**Screening crystals of space group P4/mmm for a target longitudinal speed of sound**

Which of the 11 crystals of space group P4/mmm has a longitudinal speed of sound of 5.9 km/s, to within 0.1 km/s? The longitudinal speed of sound is calculated for one candidate at a time with SevenNet-l3i5 in SevenNet.

The candidates and their mean nearest-neighbour distance, as found in earlier calculations, are as follows.

| candidate | mean nearest-neighbour distance (Å) |
|---|---|
| Al6CuW | 2.741 |
| Mg4SiGe | 2.759 |
| Sr2TiNbO6 | 2.153 |
| Ba2TiNbO6 | 2.205 |
| Ba2NbFeO6 | 2.179 |
| KCeRu2O6 | 2.121 |
| Al2CoRu | 2.532 |
| Ba2HfNbO6 | 2.256 |
| Zr3HfN4 | 2.262 |
| Ca2TiNbO6 | 2.115 |
| Sr2NbSnO6 | 2.225 |

Earlier results for crystals of space group P4/mmm show that those with a larger mean nearest-neighbour distance mostly have a lower longitudinal speed of sound, and this guides the choice of the next candidate. The calculation for Sr2TiNbO6, the first candidate, yields a longitudinal speed of sound of 7.2 km/s. The result lies above the target. We therefore move to a larger mean nearest-neighbour distance and try Al2CoRu (2.532 Å), which gives 6.6 km/s. Too high. The next choice is Mg4SiGe, whose mean nearest-neighbour distance of 2.759 Å is larger, and it yields 5.9 km/s. This is the crystal the search was looking for, so it ends here.